**The lattice parameter c of GaP (wurtzite) as a function of share of Ga replaced by Cd: search for the target value**

The share of Ga replaced by Cd at which the lattice parameter c of GaP (wurtzite) reaches 6.418 Å within 0.010 Å is sought. It is determined by PET-MAD-S 1.6 calculations with UPET. The settings available for runs are limited to 0, 5.56, 12.5 and 25 %.

A first run is made at 5.56 %, giving 6.375 Å. This is too low, and the direction is not yet known, so a second run is made at 25 %. It gives 6.627 Å.

The target lies between the results at 5.56 % and 25 %, so 12.5 % is tried next. It gives 6.423 Å. With this, 6.418 Å is matched within the tolerance after three runs, and the search is closed. Interpolation between the runs places exactly 6.418 Å at about 11.78 %.